Looking through crystals of three elements to match a required transverse speed of sound

The task was to find which of 13 crystals of three elements had a transverse speed of sound of 3.768 km/s, within 0.100 km/s. The transverse speed of sound was calculated with r2SCAN in the unnamed plane-wave code for one candidate at a time.

The known mean atomic mass of the candidates is listed in the next table.

```
candidate  structure  mean atomic mass (u)
TiCu2Mo         Pmmm                  67.7
Al2CuRh       P4/mmm                  55.1
Ti2InB      P6_3/mmc                  55.3
TaVN            P3m1                  82.0
Ti4CN3        P4/mmm                  30.7
TaW2C3         P-6m2                  97.4
WMoO6         P4/mmm                  47.0
ZnSiAs2        I-42d                  60.8
TiNbC2        P4/mmm                  41.2
HfWSi           P3m1                 130.1
Al4PN3         P-43m                  22.6
Al3CoAg         P3m1                  49.5
TaNbMo2      Heusler                 116.4
```

Since earlier results for crystals of three elements mostly paired a higher mean atomic mass with a lower transverse speed of sound, this was used to decide which candidate to try. The first calculation was for Al4PN3, and the result was 5.686 km/s. Because the result was too high, the search turned to a higher mean atomic mass. TiCu2Mo, with a mean atomic mass of 67.7 u, gave 2.399 km/s. From a straight line through the last two results, the target corresponded to a mean atomic mass of about 48.9 u. Among the candidates left, Al3CoAg was nearest at 49.5 u. Its result was 3.774 km/s. This identified the crystal that had been sought, so no more candidates were checked.